**Li3Bi (I4/mmm): the share of Bi replaced by Sb required for a given lattice parameter a**

It was to be found at which share of Bi replaced by Sb the lattice parameter a of Li3Bi (I4/mmm) comes to 4.6826 Å, within 0.0080 Å. For this, calculations were run with r2SCAN in the unnamed code. Runs can only be carried out at the following settings: 0, 33.3, 66.7 and 100 %.

At 66.7 %, the first run gave 4.6670 Å.

Too low a value was obtained, and one run does not show which way to go. A second run at 33.3 % gave 4.7050 Å. The search ended without a suitable setting. The results for 33.3 % and 66.7 %, which are neighbours among the available settings, enclose the target of 4.6826 Å, yet both lie outside the tolerance. 66.7 % comes closest, at 4.6670 Å, and linear interpolation between the two gives about 53 % for the target.